Which biaxial strain in the (111) plane gives Be4TeO7 (F-43m) the minimum direct gap we want

What biaxial strain in the (111) plane puts the minimum direct gap of Be4TeO7 (F-43m) at 1.28 eV? Within 0.01 eV is good enough. We try settings one by one with PBE in GPAW 26.7.0. We didn't relax the structures in this step. They'd been relaxed with PBEsol before. The choices are -1.5, -1, -0.5 and 0 %. Those are the only settings we can run.

The first run is at 0 %, and it gives 1.16 eV.

Too low at the extreme setting. So we can drop that end and look only the other way. −1 % is next. The result is 1.24 eV.

Put a straight line through those two points. The target sits at roughly −1.50 %. We run −1.5 %, the nearest setting, and get 1.28 eV.

That is within the tolerance. We stop here.